Tuning the minimum direct gap of AlInSbP (P-4m2) by strain along [100] under uniaxial stress

The aim is to determine at which strain along [100] under uniaxial stress the minimum direct gap of AlInSbP (P-4m2) reaches 0.497 eV, within 0.010 eV. This is addressed with calculations at the r2SCAN level in VASP. The crystal structures had been relaxed with PBEsol beforehand. Calculations are available only at -3, -2, -1 and 0 %.

The first run, at 0 %, gives 0.550 eV.
A value that is too high at the very edge of the range leaves only one direction open. Accordingly, -2 % is tried next, with a result of 0.408 eV.
A linear estimate from the last two runs places the target at about -0.7 %. The run is made at -1 %, the nearest available setting, and gives 0.492 eV.
The result meets the target of 0.497 eV within the tolerance, so the search stops after three runs.

For reference, all runs are collected in the table below in chronological order.

```
strain (%)  minimum direct gap (eV)
0                             0.550
-2                            0.408
-1                            0.492
```